Task: among 11 crystals that contain tungsten, find one with a Young's modulus of 314.25 GPa (tolerance 9.00 GPa). Method: MACE-MPA-0, in MACE, one candidate per run.

The formation energy of each candidate is known from earlier calculations:

```json
[
  {"candidate": "Ta3W3C4", "structure": "P3m1", "formation energy (eV/atom)": -0.26},
  {"candidate": "Ta2RuW", "structure": "P4/mmm", "formation energy (eV/atom)": -0.29},
  {"candidate": "FeCoW4B4", "structure": "C2/m", "formation energy (eV/atom)": -0.46},
  {"candidate": "VWCN", "structure": "P3m1", "formation energy (eV/atom)": -0.36},
  {"candidate": "NbW6", "structure": "C2/m", "formation energy (eV/atom)": -0.04},
  {"candidate": "W6Mo", "structure": "C2/m", "formation energy (eV/atom)": 0.00},
  {"candidate": "TaVWC3", "structure": "Imm2", "formation energy (eV/atom)": -0.33},
  {"candidate": "TiCo2W", "structure": "P4/mmm", "formation energy (eV/atom)": -0.13},
  {"candidate": "TaWMo2", "structure": "Cmm2", "formation energy (eV/atom)": -0.07},
  {"candidate": "Hf2W", "structure": "Fmmm", "formation energy (eV/atom)": 0.15},
  {"candidate": "TiTaW2", "structure": "P4/mmm", "formation energy (eV/atom)": -0.01}
]
```

In earlier results for crystals that contain tungsten, the Young's modulus is mostly lower where the formation energy is higher. This is used to select among the candidates.

1. For Hf2W, the first candidate, the Young's modulus is 99.53 GPa.
2. Too low. Next candidate, lower in formation energy: Ta3W3C4 (−0.26 eV/atom), with 296.56 GPa.
3. The last two results, joined by a straight line, place the target near a formation energy of −0.30 eV/atom. Ta2RuW, with −0.29 eV/atom, comes nearest and gives 307.22 GPa.

This meets the target of 314.25 GPa, so the search ends with this crystal.